The task is to find the pressure that gives Ti2In3Au3 (Amm2) a volume per atom of 17.970 Å³. The result may differ from the target by 0.040 Å³. Each run uses PBEsol in VASP. The only settings that can be computed are 0, 1.5, 3, 4.5 and 6 GPa.

A first calculation at 0 GPa yields 18.285 Å³. The current value is too high. From physics, pressure lowers the volume per atom. The search therefore moves to 3 GPa. This run gives 17.852 Å³. The last two runs define a straight line. That line meets the target at about 2.2 GPa. The next run is at the nearest available setting, 1.5 GPa, and gives 18.062 Å³. The search ends without a match. The target 17.970 Å³ falls between the results of the neighbouring settings 1.5 GPa and 3 GPa. Neither lies within the tolerance. The best of the two is 1.5 GPa, at 18.062 Å³. Interpolating linearly, the target would be reached near 2.2 GPa.